This section looks for the share of N replaced by As at which the mean nearest-neighbour distance of AlN (wurtzite) is 2.06 Å, within 0.03 Å. All runs use r2SCAN in VASP. Calculations can be carried out only at the following settings: 0, 16.7, 50, 83.3 and 100 %.

At 100 %, the first run gives 2.46 Å. With the first run at the end of the available range and its result too high, all remaining candidates lie on one side. 83.3 % is tried next and gives 2.22 Å. Since the last step was too small, the next run goes further, to 16.7 %, and gives 1.94 Å. The last two runs, joined by a straight line, put the target near 45 %. 50 % is the closest available setting and gives 2.04 Å. This is within the tolerance of the target, and the search ends.

All runs described above are listed below in the order in which they were made.

```
share replaced (%)  mean nearest-neighbour distance (Å)
100                                                2.46
83.3                                               2.22
16.7                                               1.94
50                                                 2.04
```